**Tuning the density of MnFeCo2 (Imm2) by biaxial strain in the (001) plane**

At which biaxial strain in the (001) plane does MnFeCo2 (Imm2) reach a density of 8.46 g/cm³, within 0.03 g/cm³? We answer this with PET-OMat-S calculations in UPET 0.3.1. Runs can only be done at -2.4, -1.2, 0, +1.2 and +2.4 %.

We start at 0 % and obtain 8.15 g/cm³.

So far the result is too low. Given that stretching a crystal usually lowers its density, -2.4 % is the natural next step, and it gives 8.46 g/cm³.

Target reached: -2.4 % gives 8.46 g/cm³, using two runs in total.